## A crystal with the wanted shear modulus among crystals of space group P3m1

The question was which of these 13 crystals of space group P3m1 has a shear modulus of 107.8 GPa, give or take 7.0 GPa. I ran the candidates one by one with PET-MAD-S 1.6 in UPET 0.3.1.

From earlier calculations, the candidates have the following mean nearest-neighbour distances.

```
candidate,mean nearest-neighbour distance (Å)
CuAgRhIr,2.6548
Mg2Hg4Te3S3,2.6427
Mo3Si5C8,1.9128
Ga2CS,2.0658
GaIn2N3,2.0480
Ti2AlRu,2.6121
Al3Ga3Sb5As,2.6090
HfNb2Mo3N6,2.2045
SiGe11,2.4458
YScInN3,2.3176
TiTa2Nb3N6,2.2068
Si4Ge5Sn3,2.4761
MgCd2AsP,2.6943
```

The choice follows a trend seen for crystals of space group P3m1: where the mean nearest-neighbour distance is larger, the shear modulus is mostly lower.

The first run was for MgCd2AsP. It gave a shear modulus of 17.1 GPa. The result was below the target. So I went to a smaller mean nearest-neighbour distance and chose TiTa2Nb3N6 (2.2068 Å). That gave 217.7 GPa. Drawing a straight line through the last two points gives a mean nearest-neighbour distance of roughly 2.4739 Å. Si4Ge5Sn3, at 2.4761 Å, is the nearest one left. It gave 35.5 GPa. From the last two results, a linear estimate suggests a mean nearest-neighbour distance of about 2.3692 Å. So I ran YScInN3, whose mean nearest-neighbour distance of 2.3176 Å is closest. That gave 105.8 GPa. That matches 107.8 GPa within the tolerance. This is the one. It took four runs.